For SnPb2SeS2 (P3m1), we seek the biaxial strain in the (0001) plane that brings the mean nearest-neighbour distance to 2.9782 Å, allowing a deviation of 0.0007 Å. The values come from UPET calculations with PET-MAD-S 1.6. Calculations are available at -0.5, 0, +0.5 and +1 % and at no other settings.

A first calculation is made at 0 % and returns 2.9737 Å. It is known that stretching a crystal usually moves its atoms apart. Given a value that is too low, the search turns to +1 %, where the result is 2.9835 Å. Drawing a straight line through the two latest points, one expects the target at roughly +0.46 %. At +0.5 %, the nearest setting available, the calculation gives 2.9786 Å. This lies within the tolerance of the target, and the search ends after three runs.